Tuning the uniaxial stress of AlN (wurtzite) through the strain along [0001] under uniaxial stress

The aim of this part of the work was to locate the strain along [0001] under uniaxial stress for which the uniaxial stress of AlN (wurtzite) equals -2.270 GPa within a tolerance of 0.500 GPa. The calculations were carried out with LDA in VASP. Since runs are possible only at -1.6, -0.8, +0.8 and +1.6 %, the answer is restricted to these values.

At +0.8 %, the initial run gives 2.632 GPa.
It is known that more stretching needs more tensile stress. As the current result was too high, this pointed to -0.8 % as the next setting, and the run there gave -2.529 GPa.
This is close enough to the target of -2.270 GPa to fall within the tolerance, which ended the search.
An interpolation between the calculated points places the exact value of -2.270 GPa at approximately -0.720 %.